We want a net spin moment per atom of 1.824 μB for Mn3IrN (Pm-3m), within 0.030 μB. The setting to change is the share of Ir replaced by Ag. All runs are LDA calculations in SIESTA 5.4.2. Before these calculations, all structures had been relaxed with PBE. We can only run the calculation at 0, 33.3, 66.7 and 100 %. No other settings are available.

We begin with 0 % and obtain 1.215 μB. The first run already sat at an end of the range and came out too low. So the search can only move in one direction. We try 66.7 % next. It gives 1.812 μB. The result lies within the tolerance of the target value. We stop.